We want to find the biaxial strain in the (100) plane at which Zr2SiGeO8 (P-4m2) has a volume per atom of 23.89 Å³, allowing 0.03 Å³ either way. Each run is a calculation with LDA in SIESTA. Runs are available at -1.5, 0, +1.5 and +3 % and at no other settings.

Starting at 0 %, the calculation returns 24.14 Å³. Our current value is too high. Because stretching a crystal usually gives it more volume, the next run uses -1.5 %, and the result is 23.91 Å³. This lies within the tolerance, so we are done.